### The transverse strain of FeCo2Ni (P4/mmm) as a function of strain along [100] under uniaxial stress

To determine the strain along [100] under uniaxial stress that gives FeCo2Ni (P4/mmm) a transverse strain of −0.4 % (within 0.1 %), I performed calculations with LDA in the unnamed code. The available data are limited to the settings -2, -1, +1 and +2 %.

The run at +2 %, with which I began, gives −0.8 %. It is known that a crystal that is stretched in one direction usually shrinks across it. With the current value too low, this points me towards −1 %, where the result is 0.4 %. The straight line through the previous two results meets the target near +1.0 %. I chose +1 % as the closest setting and obtained −0.4 %. This meets the target of −0.4 % within the tolerance, which concludes the search.

For reference, I collect every run from this section in the following table, in the order in which they were carried out.

<table>
<tr><th>strain (%)</th><th>transverse strain (%)</th></tr>
<tr><td>2</td><td>−0.8</td></tr>
<tr><td>−1</td><td>0.4</td></tr>
<tr><td>1</td><td>−0.4</td></tr>
</table>